### Finding the biaxial strain in the (010) plane at which Nb2O5 (C2/m) reaches a set band gap

Calculations with TASK in VASP 6.6.1 determine at which biaxial strain in the (010) plane the band gap of Nb2O5 (C2/m) reaches 3.42 eV, to within 0.02 eV. All calculations use structures previously relaxed with HSE06. Only the settings -2, -1, 0, +1 and +2 % can be computed.

The first run, at -2 %, gives 3.10 eV.

An extreme setting was tried first and returned a value below the target. The search continues on the one side left, with 0 %, which gives 3.30 eV.

Drawing a straight line through the last two points puts the target near +1.2 %. At +1 %, the nearest available setting, the value is 3.41 eV.

That result meets the target of 3.42 eV within the tolerance. The search stops after three runs.